The task: find one of 8 crystals that contain barium whose formation energy is -1.775 eV/atom, within 0.070 eV/atom. We calculate candidates one by one with SevenNet-0 in SevenNet. We already know the volume per atom of every candidate from earlier calculations. Here they are.

<table>
<tr><th>candidate</th><th>volume per atom (Å³)</th></tr>
<tr><td>BaSrSnO4 (Cmc2_1)</td><td>16.304</td></tr>
<tr><td>BaCdPF (P4/nmm)</td><td>23.189</td></tr>
<tr><td>Ba3ZrSn2O9 (P4/mmm)</td><td>14.939</td></tr>
<tr><td>BaLaInO4 (I4mm)</td><td>16.429</td></tr>
<tr><td>Ba2TiRuO6 (Amm2)</td><td>13.355</td></tr>
<tr><td>BaMg2Pb2 (P4/nmm)</td><td>31.268</td></tr>
<tr><td>Ba3SrBiSb (Imm2)</td><td>43.730</td></tr>
<tr><td>Ba2TiTaO6 (P4/mmm)</td><td>13.740</td></tr>
</table>

Earlier results for crystals that contain barium show that those with a larger volume per atom mostly have a higher formation energy. We use this to guide the choice. We start with BaLaInO4. The result is -2.509 eV/atom. This is too low. So we pick a crystal with a larger volume per atom: BaCdPF, with 23.189 Å³. It gives -1.820 eV/atom. This is the crystal we are looking for, so the search ends.